I searched 12 crystals that contain aluminium for a Young's modulus of 480.5 GPa, allowing 7.0 GPa either way, calculating one candidate at a time with LDA in CP2K. The table below lists the formation energy of each candidate, taken from earlier calculations.

```
candidate     structure  formation energy (eV/atom)
Al2GaInSb4         Pmm2                       -0.16
Al3BAs2P2          Pmm2                       -0.31
GaAlAs2           P-4m2                       -0.41
GaAlN2              R3m                       -0.56
ScAl3N4           Pm-3m                       -1.69
Al2GaInSb4           Pm                       -0.14
Al2PN             P-4m2                       -0.96
Al4As3P             R3m                       -0.53
AlGaCuAgTe4         I-4                       -0.26
Al2Ga2SbAs3          Pm                       -0.34
Al3Cu        Cu3Au type                       -0.05
La3Al        Cu3Au type                       -0.19
```

In my earlier results for crystals that contain aluminium, those with a higher formation energy mostly have a lower Young's modulus. I used this to guide the choice, but only within crystals that contain aluminium. I started with Al2GaInSb4 (Pm), whose Young's modulus came out as 74.5 GPa. Too low. I picked ScAl3N4 next, with a lower formation energy of -1.69 eV/atom, and obtained 485.1 GPa. With this result within the tolerance, the search is over after two runs, and this is the crystal I was after.